Out of 10 crystals that contain hafnium we seek one whose band gap is 0.6 eV to within 0.1 eV, computing the band gap for one candidate at a time with PBE in ABINIT.

The mean atomic mass of each candidate is already known and is listed below.

| candidate | mean atomic mass (u) |
|---|---|
| HfTiO4 (P-4m2) | 48.4 |
| SrHfZn2 (P4/mmm) | 99.2 |
| Zr2HfTi4NbSi8 (Pmm2) | 54.4 |
| ZrHfGe2O8 (C222) | 45.2 |
| HfV2 (cubic Laves) | 93.5 |
| Hf2CN (R-3m) | 95.7 |
| Hf2TiGeO8 (P1) | 50.5 |
| Zr3HfO8 (R-3m) | 48.3 |
| HfSnC2 (P-4m2) | 80.3 |
| ZrHf2NbO8 (C222) | 55.8 |

The choice of candidates is guided by a trend seen in earlier results for crystals that contain hafnium: where the mean atomic mass is higher, the band gap is mostly smaller.

Starting with Hf2TiGeO8, the calculated band gap is 3.1 eV. Since the value is too high, the next crystal should have a higher mean atomic mass. The choice is HfV2, at 93.5 u, and it yields 0.0 eV. Assuming a linear relation through the last two results, the target corresponds to a mean atomic mass of about 85.2 u. The remaining candidate closest to this is HfSnC2, with a mean atomic mass of 80.3 u, and it yields 0.6 eV. This value satisfies the tolerance, and the search among the crystals stops with this one.